This workflow searches 10 crystals of four elements for one whose band gap equals 4.115 eV to within 0.200 eV, calculating candidates one after another with PBE in CP2K.

The table below lists the formation energy of each candidate, as known from earlier calculations.

\begin{tabular}{lrr}
\hline
candidate & structure & formation energy (eV/atom) \\
\hline
ZrTiGe2S8 & Immm & -0.64 \\
Ti2SnPb3O9 & P4mm & -1.96 \\
BaZrSeO2 & P4/mmm & -2.51 \\
ZrTi2NiSi4 & Pm & -0.57 \\
SrCaHf2O6 & I-42m & -3.42 \\
LiTaGeO5 & C2/c & -2.33 \\
SrTiSeO2 & Pmm2 & -2.38 \\
Lu2ScAlO6 & P4/mmm & -2.96 \\
Zn2Hg3Se2S3 & Cm & -0.42 \\
MnAlNiSn & F-43m & 0.16 \\
\hline
\end{tabular}

Earlier results for crystals of four elements indicate that a higher formation energy mostly goes with a smaller band gap, and the workflow uses this to choose among the candidates.

1. The search starts with MnAlNiSn, and the calculation gives 0.000 eV.
2. The result falls short of the target, so the search moves to Lu2ScAlO6, whose formation energy of −2.96 eV/atom is lower. It gives 2.662 eV.
3. This is too low, so the next candidate should have a lower formation energy. The choice is SrCaHf2O6, whose formation energy is −3.42 eV/atom, and it gives 4.237 eV.

Since the result lies within the tolerance around the target of 4.115 eV, this crystal is the one sought, and the search is complete.